### A target elastic constant C11 among crystals that contain aluminium

Which of 11 crystals that contain aluminium reaches an elastic constant C11 of 286 GPa, within 9 GPa? MACE-MPA-0 calculations in MACE test one candidate at a time. The table lists the mean nearest-neighbour distance of each candidate, as known from earlier calculations.

```
candidate,structure,mean nearest-neighbour distance (Å)
TiAlCuIr,F-43m,2.64
AlIn2AuSb4,P-4m2,2.73
AlCu2Mo,P4/mmm,2.57
YAlO3,R-3,1.99
La2MnAl8,P4/mmm,2.86
Ti4CrAlN2,P-6m2,2.25
AlBN2,P3m1,1.64
AlCuO2,R3m,1.83
Al4Pt,I4/m,2.71
Al4GaSb2As3,I-4m2,2.54
La3TiAl2O9,P4/mmm,2.07
```

For crystals that contain aluminium, earlier results suggest that the elastic constant C11 is mostly lower where the mean nearest-neighbour distance is larger, so the choice follows the mean nearest-neighbour distance.

Al4Pt comes first. Its elastic constant C11 is 183 GPa.

The result is too low. Next comes Ti4CrAlN2, whose mean nearest-neighbour distance is smaller (2.25 Å). It gives 288 GPa.

Ti4CrAlN2 gives 288 GPa and meets the target, after two runs.